Finding the biaxial strain in the (010) plane that gives HfWO4 (Pc) the wanted density

For HfWO4 (Pc), I'm looking for the biaxial strain in the (010) plane that gives a density of 10.506 g/cm³ ± 0.020 g/cm³, using PBE in VASP. Calculations were possible at -1.6, -0.8, 0, +0.8 and +1.6 %, and at no other settings.

First run at 0 %: 10.588 g/cm³.

The value so far is too high. Since stretching a crystal usually lowers its density, the next run goes to +1.6 %, which gives 10.408 g/cm³.

The last two runs, joined by a straight line, hit the target at roughly +0.73 %. +0.8 % is the nearest setting I can use, and it gives 10.497 g/cm³.

Close enough to the target of 10.506 g/cm³. Done after three runs.